At which biaxial strain in the (001) plane does ZrHf2TiN4 (P2/m) have a strain normal to the plane of -1.67 %, within 0.20 %? The calculations below, done with PBEsol in VASP, answer this. Runs are possible only at -2, -1, +1 and +2 %.

Run one, at -1 %: 0.87 %.

The value so far is too high. Since a crystal that is stretched in a plane usually gets thinner across it, the next run was +1 %, which gave -0.83 %.

The linear estimate from the last two runs is about +2.0 %. The closest setting available is +2 %, giving -1.59 %.

That is within the tolerance of the target, so the search ends here.